This section searches 10 crystals of four elements for a formation energy of -0.897 eV/atom, within 0.100 eV/atom. Each candidate is calculated in turn with PBEsol in VASP 6.6.1.

For every candidate, the mean atomic mass is already known. It is given in the table below.

\begin{tabular}{lrr}
\hline
candidate & structure & mean atomic mass (u) \\
\hline
Zn5CdTe2S4 & Cm & 68.6 \\
Sr2SiGeO6 & P4/mmm & 37.2 \\
Zr2HfSnO8 & I-4 & 50.6 \\
CsTlSnCl6 & F-43m & 74.3 \\
Nd2TiZnO6 & P4/mmm & 49.8 \\
ZrHf3Ti4Si8 & Pm & 65.2 \\
AlInSn4N2 & P-6m2 & 80.6 \\
Co6Ni2SiGe3 & P3m1 & 59.7 \\
Cd4SiSnO8 & P2/m & 51.7 \\
Al4CuPt2Ir & Cmmm & 94.2 \\
\hline
\end{tabular}

The choice of candidates is guided by earlier results. For crystals of four elements, those with a higher mean atomic mass mostly have a higher formation energy. The search starts with Al4CuPt2Ir. The result is -0.764 eV/atom. Too high a value calls for a lower mean atomic mass. The next candidate is AlInSn4N2, at 80.6 u. The result is 0.236 eV/atom. The result for AlInSn4N2 departs from the expected trend. The mean atomic mass does not account for everything. Further candidates follow. Since the value lies above the target, we move to a lower mean atomic mass and take ZrHf3Ti4Si8, at 65.2 u. It yields -0.875 eV/atom. This is within the tolerance. This crystal is the one sought.